Here the aim was a maximum zone-centre phonon frequency without LO shift of 210.2 cm⁻¹, within 10.0 cm⁻¹, among 14 crystals of space group P4/mmm that contain fluorine. Each candidate was calculated in turn at the PET-MAD-S 1.6 level in UPET. For each candidate, the table below lists the mean nearest-neighbour distance from earlier calculations.

| candidate | mean nearest-neighbour distance (Å) |
|---|---|
| SrAlS2F | 2.340 |
| K2CuBiF6 | 2.328 |
| GaH2F | 1.764 |
| ScTlF4 | 2.184 |
| In2BrF | 3.099 |
| RbMg2TlF6 | 2.199 |
| AlPbS2F | 2.331 |
| TaSF2 | 2.110 |
| Rb2CaZnF6 | 2.252 |
| CuGePF | 2.196 |
| SrCaF4 | 2.410 |
| SrZnF4 | 2.277 |
| CuSnPF | 2.231 |
| CuPbPF | 2.278 |

For crystals of space group P4/mmm that contain fluorine, earlier results indicate that the maximum zone-centre phonon frequency without LO shift is mostly lower where the mean nearest-neighbour distance is larger. This served as a guide in the search.

The first candidate, TaSF2, gives a maximum zone-centre phonon frequency without LO shift of 535.2 cm⁻¹. With the value above the target, we turned to SrCaF4, whose mean nearest-neighbour distance is larger at 2.410 Å, giving 370.6 cm⁻¹. Next, In2BrF was chosen for its larger mean nearest-neighbour distance of 3.099 Å, since the previous value was too high. It yields 98.8 cm⁻¹. With the results in hand and the search rule applied, the wanted crystal is expected to have a mean nearest-neighbour distance between 2.410 Å and 3.099 Å. Among the candidates not yet tried, none lies in that range, and the search therefore ends here. The closest value was found for In2BrF, namely 98.8 cm⁻¹.